A target maximum gap near the Fermi level among point defects in crystals that contain oxygen

Which of 9 point defects in crystals that contain oxygen has a maximum gap near the Fermi level of 0.372 eV, within 0.080 eV? The maximum gap near the Fermi level is calculated for one candidate at a time, with PBE in GPAW 26.7.0. The change in volume per atom of every candidate is known from earlier calculations. It is listed in the following table.

| candidate | crystal structure | defect | change in volume (%) |
|---|---|---|---|
| Y2SiGeO7 | Cm | Cl-doped, cell of 33 atoms | 2.54 |
| Cd4SiSnO8 | F-43m | 12.5% Al | -2.97 |
| HfO2 | P2_1/c | 12.5% Ta | -0.69 |
| AlAgO2 | R-3m | Cu-doped, cell of 28 atoms | -1.44 |
| YNbSi2O8 | I-4 | Al-doped, cell of 24 atoms | 1.09 |
| ScTaSi2O8 | I-4m2 | 25% Al | 1.87 |
| Al3InO6 | R3 | Zn-doped, cell of 40 atoms | 1.55 |
| SiO2 | rutile | 12.5% F | 12.64 |
| KIO3 | P1 | 25% Si | 1.35 |

Earlier results for point defects in crystals that contain oxygen show that those with a larger change in volume per atom mostly have a larger maximum gap near the Fermi level. This trend guided the choice of candidates.

Al-doped YNbSi2O8 is calculated first. Its maximum gap near the Fermi level comes out as 2.469 eV.

The result is too high. The next crystal, Cd4SiSnO8 with 12.5% Al, has a smaller change in volume per atom of -2.97 %. It yields 0.355 eV.

This crystal is the one sought. The search needed two runs in total.